**Finding a crystal among crystals that contain phosphorus that has the wanted maximum zone-centre phonon frequency without LO shift**

Which of these 13 crystals that contain phosphorus has a maximum zone-centre phonon frequency without LO shift of 463.26 cm⁻¹, within 30.00 cm⁻¹? The maximum zone-centre phonon frequency without LO shift is calculated with PET-OMAD-S in UPET, one candidate at a time.

For each candidate, the mean atomic mass is already available:

<table>
<tr><th>candidate</th><th>structure</th><th>mean atomic mass (u)</th></tr>
<tr><td>Na2CuPS4</td><td>I-4</td><td>33.6</td></tr>
<tr><td>GaInSbP</td><td>Pmm2</td><td>84.3</td></tr>
<tr><td>Hf2Si2PI</td><td>P4mm</td><td>95.2</td></tr>
<tr><td>AlGaBP3</td><td>P3m1</td><td>33.4</td></tr>
<tr><td>Ga3In5Sb5P3</td><td>Pm</td><td>92.8</td></tr>
<tr><td>NaLiAsPN4</td><td>I-4</td><td>24.0</td></tr>
<tr><td>Al2InSbP2</td><td>Cm</td><td>58.7</td></tr>
<tr><td>TaGeP2Cl</td><td>Ima2</td><td>70.2</td></tr>
<tr><td>CdSnP2</td><td>R3m</td><td>73.3</td></tr>
<tr><td>AlGa4P5</td><td>R3m</td><td>46.1</td></tr>
<tr><td>Zn2PbSbP</td><td>P4mm</td><td>98.1</td></tr>
<tr><td>Mg3Cu2P2S</td><td>P4/mmm</td><td>36.8</td></tr>
<tr><td>B2PN</td><td>R3m</td><td>16.7</td></tr>
</table>

Earlier results for crystals that contain phosphorus show that those with a higher mean atomic mass mostly have a lower maximum zone-centre phonon frequency without LO shift. This helps decide which candidate to try next.

A first calculation for NaLiAsPN4 gives a maximum zone-centre phonon frequency without LO shift of 931.96 cm⁻¹.

Since that is too high, we pick CdSnP2, whose mean atomic mass is higher at 73.3 u. Its result is 332.59 cm⁻¹.

Drawing a straight line through the last two points, the target should sit near a mean atomic mass of 62.6 u. Al2InSbP2 is nearest among those left, with 58.7 u, and comes out at 428.97 cm⁻¹.

The last two results, joined by a straight line, point to a mean atomic mass near 53.5 u. Of the remaining crystals, AlGa4P5 fits best (46.1 u). Its result is 442.95 cm⁻¹.

That fits, so the search stops with this crystal.